I searched for the biaxial strain in the (001) plane at which the calculated maximum zone-centre phonon frequency without LO shift of TiO2 (rutile) equals 798.76 cm⁻¹ within 3.00 cm⁻¹. All runs used r2SCAN in the unnamed code. Only a fixed set of settings could be run, namely -1.5, -0.75, 0, +0.75 and +1.5 %.

At 0 %, the first calculation yielded 811.81 cm⁻¹. Too high a value and no indication of direction led to a second run, at −0.75 %, which yielded 825.91 cm⁻¹. A linear estimate from the last two results puts the target near +0.69 %. I used the closest available setting, +0.75 %, which gave 798.05 cm⁻¹. The result meets the target of 798.76 cm⁻¹ within the tolerance, which ended the search after three runs.